# Searching crystals that contain ruthenium for a given mean nearest-neighbour distance

One of 11 crystals that contain ruthenium is to be found whose mean nearest-neighbour distance is 2.12 Å, to within 0.02 Å. PBEsol calculations in VASP treat one candidate at a time. Each candidate's mean atomic mass, known in advance, is given below.

```
candidate   structure  mean atomic mass (u)
Al2CuRu          P4mm                    55
Co3Ru2Si10     I4/mmm                    44
CoNiRu2Ge4       R-3m                    76
Al5Cu2IrRu       Pmm2                    62
Ca2ZrRuO6      P4/mmm                    37
RuGe        CsCl type                    87
Al5Ni3CuRu       P4mm                    48
CuRuBC           Amm2                    47
Al3CuRu          I4mm                    49
Al2RuBiO6          R3                    46
Al2CoRu          I4mm                    53
```

For crystals that contain ruthenium, a higher mean atomic mass has mostly gone with a larger mean nearest-neighbour distance in earlier results, and the choice follows this.

Al2CuRu is calculated first and gives 2.55 Å. The result is above the target. A lower mean atomic mass is needed, so Co3Ru2Si10 (44 u) comes next and gives 2.31 Å. To lower the result, the next crystal has a lower mean atomic mass: Ca2ZrRuO6, 37 u, giving 2.13 Å. This is the crystal sought, and the search stops here after three runs.